The question is which of 11 crystals that contain gallium reaches a band gap of 1.53 eV, with a tolerance of 0.07 eV. PBEsol calculations in CP2K test one candidate at a time. The crystal structures were relaxed beforehand with PBE. Known for all candidates is the mean atomic mass, listed here:

```
candidate         structure  mean atomic mass (u)
Nb2GaC             P6_3/mmc                  66.9
Y2Sc4Al3GaIn2N12         C2                  37.8
CaZn2Ga2             P4/nmm                  62.1
Al6GaP7                 R3m                  32.0
Sc2GaBi3              P-6m2                 131.1
Y6ScGaN8               C2/m                  47.5
Ga3InAs4               P3m1                  78.0
Y2Sc2GaN5            I4/mmm                  40.7
ScGa2InN4              P3m1                  44.4
Al3Ga2BN6              P3m1                  26.3
Y2Sc4AlGa3In2N12         C2                  41.3
```

Within crystals that contain gallium, mean atomic mass and band gap mostly move in opposite directions in earlier results, with a higher mean atomic mass giving a smaller band gap. This guides which candidate comes next. Calculated first, Nb2GaC gives a band gap of 0.00 eV. The value falls short, so the next candidate has a lower mean atomic mass: Al3Ga2BN6 (26.3 u), giving 2.80 eV. A straight line through the last two results puts the target at a mean atomic mass of about 44.7 u. Of those left, ScGa2InN4 comes nearest (44.4 u), and it gives 0.99 eV. A linear estimate puts the target near a mean atomic mass of 39.0 u, so Y2Sc4Al3GaIn2N12, the nearest remaining at 37.8 u, comes next. The result is 1.56 eV. This crystal is the one that was looked for, so the search ends here.